### The biaxial strain in the (110) plane required for a target minimum direct gap in BN (zinc blende)

To locate the biaxial strain in the (110) plane that brings the minimum direct gap of BN (zinc blende) to 8.645 eV (tolerance 0.010 eV), we carried out a series of WC calculations with GPAW. Calculations are available only at the following settings: -3, -2, -1 and 0 %.

The search started at 0 % with a result of 8.839 eV. The first run used the extreme setting and returned a value that was too high. This left settings on a single side of it, of which −1 % was tried next. The result was 8.740 eV. A straight line through the last two runs reaches the target at about −2.0 %. The nearest available setting, −2 %, gives 8.645 eV. This lies within the tolerance of the target value, and the search therefore stops here.